One candidate at a time, the minimum direct gap of 9 crystals that contain iodine is calculated with AM05 in Quantum ESPRESSO until one comes to 3.004 eV, within 0.030 eV. All calculations start from structures previously relaxed with r2SCAN.

Known values of mean atomic mass for the candidates:

```
candidate,structure,mean atomic mass (u)
CsBaI3,Pnma,130.2
Cs2HI,P4/mbm,98.4
CsIO3,R3m,61.6
RbIO3,R3m,52.1
NaIO3,R3m,39.6
RbICl2,R-3m,70.8
KICl2,R-3m,59.2
CsICl2,R-3m,82.7
KIO3,R3m,42.8
```

Among crystals that contain iodine, a higher mean atomic mass mostly goes with a larger minimum direct gap, according to earlier results. The search uses this.

First calculated: NaIO3, at 2.304 eV.

Too low. The next choice is CsICl2, whose mean atomic mass is higher at 82.7 u. It yields 2.475 eV.

Since the value is below the target, a candidate with a higher mean atomic mass follows: Cs2HI, at 98.4 u. Result: 3.006 eV.

This is the crystal that was looked for, after three runs.